At which biaxial strain in the (001) plane does the band gap of MgTaNbO6 (P-42_1m) come to 5.13 eV, within 0.01 eV? I used PBE0@PBE calculations in GPAW to find out. The structures used here were relaxed beforehand with PBEsol. My runs can be set up at -3.6, -2.4, -1.2 and 0 % and nowhere else.

At 0 %, the first run gives 5.07 eV. At the extreme setting used first, the result was too low. I therefore turned to the remaining side and ran −2.4 %, which gives 5.20 eV. The linear estimate from the last two runs is about −1.1 %. I used −1.2 %, the nearest setting available, and it gives 5.13 eV. This is within the tolerance, so I ended the search here.